# Finding the biaxial strain in the (0001) plane that gives SnS2 (CdI2 type) a target volume per atom

Goal: a volume per atom of 22.23 Å³ for SnS2 (CdI2 type), within 0.04 Å³, by varying the biaxial strain in the (0001) plane. All runs use r2SCAN+D3(BJ) in GPAW 26.7.0. Only the settings -2.4, -1.6, -0.8 and 0 % are available for runs.

A first run at 0 % yields 22.95 Å³.

It is known that stretching a crystal usually gives it more volume. As the value so far is too high, -0.8 % is chosen next and yields 22.72 Å³.

A straight line through the last two runs reaches the target at about -2.50 %. The nearest available setting, -2.4 %, gives 22.24 Å³.

With this result inside the tolerance, the search for 22.23 Å³ is complete.

The following table gives every run in order of execution.

| strain (%) | volume per atom (Å³) |
|---|---|
| 0 | 22.95 |
| -0.8 | 22.72 |
| -2.4 | 22.24 |